At which biaxial strain in the (0001) plane does the band gap of MoSeS (P-3m1) reach 0.97 eV, within 0.03 eV? This is determined here through HSE06@PBE calculations in GPAW. All calculations start from geometries previously relaxed with r2SCAN+D3(BJ). The admissible settings are limited to -1.6, -0.8, 0, +0.8 and +1.6 %.

A first calculation is made at 0 %, with the result 1.06 eV.

Being too high, the result calls for a second run to establish the direction. At -0.8 %, the value is 1.25 eV.

Reversing direction after the last step, the next calculation is made at +0.8 %, giving 0.89 eV.

Although the target of 0.97 eV lies between the results for the neighbouring settings 0 % and +0.8 %, neither is within the tolerance. The closest result belongs to +0.8 %, namely 0.89 eV. By linear interpolation, the target would be reached at approximately +0.42 %.

The complete record of runs, in the order in which they were made, is as follows.

```
strain (%)  band gap (eV)
0                    1.06
-0.8                 1.25
0.8                  0.89
```